The aim is to find which of 12 crystals with the fluorite structure that contain silicon has a lattice parameter a of 7.009 Å, within 0.080 Å. The lattice parameter a is calculated for one candidate at a time with PBE in VASP 6.6.1.

The table below lists each candidate together with its mean atomic mass, which is already known.

\begin{tabular}{lr}
\hline
candidate & mean atomic mass (u) \\
\hline
SiSb2 & 90.5 \\
TaSi2 & 79.0 \\
WSi2 & 80.0 \\
SiF2 & 22.0 \\
CsSi2 & 63.0 \\
SiB2 & 16.6 \\
SiGe2 & 57.8 \\
SiTe2 & 94.4 \\
KSi2 & 31.8 \\
SiO2 & 20.0 \\
ScSi2 & 33.7 \\
SiSn2 & 88.5 \\
\hline
\end{tabular}

Among crystals with the fluorite structure that contain silicon, earlier calculations indicate that those with a higher mean atomic mass generally also have a larger lattice parameter a, and the selection was made on this basis.

The first calculation, for SiGe2, yields a lattice parameter a of 6.228 Å.

The result lies below the target, so SiSn2, whose mean atomic mass is higher at 88.5 u, is calculated next. It yields 6.859 Å.

The value falls short of the target. The next candidate therefore has a higher mean atomic mass: SiTe2, at 94.4 u, which gives 6.950 Å.

Its value lies within the tolerance, and it is thus the crystal sought.